A target elastic constant C44 among crystals of space group I4/mmm

Among 14 crystals of space group I4/mmm, the aim is to find one whose elastic constant C44 equals 33.68 GPa to within 6.00 GPa. Candidates are calculated one after another with r2SCAN in the unnamed plane-wave code.

The volume per atom of the candidates, as obtained in earlier calculations, is summarised in the following table.

```
candidate	volume per atom (Å³)
TaGa3	15.55
Lu3InN4	13.21
TiCo2Si2	12.56
Mg	22.53
HfTi2CN2	10.56
K2Na3Cl5	26.09
Na4MgTe2Cl2	25.67
YAg2B2C	13.73
Sc2InN3	11.82
Ta2CuIr	15.29
Na	37.66
CuRuW2	14.23
AlCu2	12.30
NbAl5Pt2	15.31
```

Among crystals of space group I4/mmm, a larger volume per atom mostly goes with a smaller value of elastic constant C44, according to earlier results. The search makes use of this.

For Na4MgTe2Cl2, the first candidate, the calculation gives 13.64 GPa.

Too low a value calls for a smaller volume per atom, so Mg (22.53 Å³) follows. It gives 35.07 GPa.

With this result the search for a crystal matching 33.68 GPa is complete.